We look for the pressure at which W5Mo3 (P2) has a lattice parameter c of 5.2179 Å. A deviation of up to 0.0040 Å is accepted. Each run is an AM05 calculation with SIESTA. Runs are only possible at 0, 4, 8, 12 and 16 GPa.

Starting point: 16 GPa. This gives 5.1373 Å. So far the result is too low. From physics, pressure usually shortens the lattice parameters. The next setting is chosen on the side this points to. 8 GPa gives 5.1751 Å. A straight line through the last two points hits the target near -1.1 GPa. Running at 0 GPa, the closest setting, gives 5.2181 Å. That is within the tolerance of the target. The search ends here.